At which biaxial strain in the (110) plane does the density of InSb (zinc blende) reach 5.831 g/cm³, within 0.010 g/cm³? We answer this with calculations using LDA in SIESTA. Settings in between cannot be run. The allowed settings are -1.6, -0.8, 0, +0.8 and +1.6 %.

A first run at 0 % gives 5.778 g/cm³.

The last result was too low. The next step follows from the fact that stretching a crystal usually lowers its density. We therefore try −1.6 %. The run gives 5.892 g/cm³.

A linear estimate from the last two runs points to about −0.74 %. We take the nearest setting, −0.8 %. The result is 5.835 g/cm³.

The tolerance is met. The search took three runs in total.